Target: a volume per atom of 14.74 Å³ for Al6Cu2Ir (P2/m), within 0.07 Å³. Variable: pressure. Method: PBEsol in VASP 6.6.1. Runs can be made only at 0, 4, 8, 12 and 16 GPa. Settings in between cannot be run.

First run: 0 GPa, giving 16.30 Å³. Because pressure lowers the volume per atom and the current value is too high, the next setting to try is 4 GPa. This yields 15.77 Å³.

A straight line through the last two runs reaches the target at about 11.8 GPa. The nearest available setting is 12 GPa. It gives 14.94 Å³. Not far enough yet. Continuing in the same direction, the run at 16 GPa gives 14.59 Å³. Neighbouring settings 12 GPa and 16 GPa bracket the target 14.74 Å³. Both results miss the tolerance. So no available setting works. The nearest result belongs to 16 GPa: 14.59 Å³. Interpolating linearly gives about 14.3 GPa.